The goal is a density of 15.903 g/cm³, within 0.200 g/cm³, among 16 crystals that contain tin. We calculate candidates one by one with PET-OMAD-S in UPET. Below, each candidate comes with its known mean atomic mass.

```
candidate              mean atomic mass (u)
SrSi2Sn2 (P-3m1)                      76.24
Sn4PbSe5 (I4/mmm)                    107.69
Ta6SnPb (Pm-3)                       176.45
MgSnN2 (R3m)                          42.76
Sn5Pb5Te4S6 (Cm)                     116.62
Cs2CdSnCl6 (P4/mmm)                   70.96
SiGeSn2 (R3m)                         84.53
GeSn2Pb2 (Imm2)                      144.89
Si3SnO8 (P2/m)                        27.58
Si3Ge5Sn2 (Imm2)                      68.48
Si5Sn3 (Pmm2)                         62.07
SnAs (rock salt)                      96.82
HfTiSn2O6 (Fm-3m)                     55.98
ScAuSn (half-Heusler)                120.21
SiGe2Sn (Pm)                          73.01
InAgSn (Amm2)                        113.80
```

The choice of candidates follows earlier results for crystals that contain tin, in which those with a higher mean atomic mass mostly show a higher density. Our first calculation, for SiGeSn2, yields 5.085 g/cm³. Too low, so we pick Ta6SnPb, with a higher mean atomic mass of 176.45 u, and get 15.941 g/cm³. The search therefore ends with this crystal as the one we are looking for.